For InTe (single layer), we look for the biaxial strain in its plane giving a mean nearest-neighbour distance of 2.8514 Å, accepting results within 0.0006 Å. The calculations use MACE-MPA-0 in MACE. Only the settings 0, +0.5, +1 and +2 % are available for runs in this workflow.

Starting at 0 % gives a value of 2.8482 Å. At this point the result is too low. It is known that stretching a crystal usually moves its atoms apart, so the search moves to +0.5 %, obtaining 2.8515 Å. That is within the tolerance of the target value, and no further runs are needed. By interpolation, the setting giving exactly 2.8514 Å is about +0.485 %.